Selecting from crystals with the Heusler structure a crystal of given lattice parameter a

Calculations with Quantum ESPRESSO, using PBEsol, are performed candidate by candidate in order to find which of 11 crystals with the Heusler structure has a lattice parameter a of 6.0349 Å, within 0.0300 Å. The table below gives the mean atomic mass of each candidate, which is known in advance.

```
candidate  mean atomic mass (u)
TiZnNi2                   57.66
MgAg2Au                  109.25
TiInRh2                   92.13
Co2PdGe                   74.23
AlCo2Ru                   61.48
InNi2Sb                   88.49
LiIn2Rh                   84.87
HfInCu2                  105.10
Y2AgAu                   120.66
CoNi2Si                   51.10
HfAlNi2                   80.71
```

The choice is guided by earlier results for crystals with the Heusler structure, in which the lattice parameter a is mostly larger where the mean atomic mass is higher.

1. For AlCo2Ru, the first crystal calculated, the lattice parameter a is 5.7770 Å.
2. The next candidate, Co2PdGe, has a higher mean atomic mass, namely 74.23 u, since the last result was too low. Its value is 5.8074 Å.
3. The value lies below the target, and LiIn2Rh, whose mean atomic mass of 84.87 u is higher, is tried next. The result is 6.4182 Å.
4. On a linear estimate from the last two results, the target corresponds to a mean atomic mass of roughly 78.19 u. The closest remaining candidate is HfAlNi2, at 80.71 u, which yields 6.0213 Å.

This is the crystal that was looked for, and no further candidates need be examined.